Goal: a transverse strain of 0.7 % for MgSiN2 (I-42d), within 0.1 %, by choosing the strain along [001] under uniaxial stress. Method: PBE, run in the unnamed plane-wave code. Only the settings -1.6, -0.8, +0.8 and +1.6 % are open to us.

The starting point is -0.8 %. There the value is 0.3 %.

At this point the value is too low. A known fact helps here: a crystal that is stretched in one direction usually shrinks across it. It points the search toward -1.6 %. The value for -1.6 % is 0.6 %. That result is close enough to the target of 0.7 %. The search stops here.